## Search over pressure for a chosen Debye temperature of MgO (rock salt)

The Debye temperature of MgO (rock salt) depends on the pressure. The aim is a value of 943.00 K, within 2.00 K. The runs use PBE in VASP 6.6.1. Calculations are available only at 0, 1.5, 3 and 4.5 GPa.

At 0 GPa, the first run gives 907.48 K. A value that is too low came from the first run. That run used a setting at the end of the range. The remaining candidates all lie on one side. 1.5 GPa comes next. The result is 919.74 K. A linear estimate gives about 4.3 GPa. The run is made at 4.5 GPa, as close as the settings allow. The result is 942.74 K. This is within the tolerance. The search ends here.